# Matching a required density of states near the Fermi level within a set of crystals of space group P4/mmm

Among 10 crystals of space group P4/mmm, we look for one whose density of states near the Fermi level is 0.606 states/eV per atom, to within 0.020 states/eV per atom. Each candidate is calculated in turn with r2SCAN+rVV10, using VASP 6.6.1.

Before any calculation, we have the mean atomic mass of each candidate, as listed below.

```
candidate  mean atomic mass (u)
CuIr                        128
Ta2Cu                       142
BaAl2PbO6                    49
TiTaSi2                      71
Sr2HfRuO6                    55
NiW                         121
GaAgO2                       52
TaTeF2                       87
GaAlAs2                      62
NbTeF2                       65
```

Within crystals of space group P4/mmm, earlier results show a higher mean atomic mass mostly paired with a higher density of states near the Fermi level, and this is what guides the choice here.

The search starts with BaAl2PbO6. Its density of states near the Fermi level is 0.455 states/eV per atom. The value falls short, so we pick NbTeF2, whose mean atomic mass is higher at 65 u. It yields 0.607 states/eV per atom. With this, the crystal that matches the target of 0.606 states/eV per atom has been found.